The task is to find the share of Ge replaced by Sn at which Si5Ge3C4 (Pm) has a mean nearest-neighbour distance of 1.995 Å, within 0.006 Å. The runs use PET-MAD-S 1.6 in UPET. Runs can be made only at 0, 33.3, 66.7 and 100 %. Settings in between cannot be run.

First run: 66.7 %, giving 1.975 Å. A second run is needed to find the direction, since the value is too low. At 0 % it gives 1.928 Å. By a linear estimate the target lies near 95 %. The nearest setting available is 100 %. Result: 2.007 Å. No setting meets the tolerance. 66.7 % and 100 % are neighbouring settings. The target 1.995 Å lies between their results, but neither result is close enough. The closer one is 100 %, with 2.007 Å. A straight line between the two results reaches the target at about 88 %.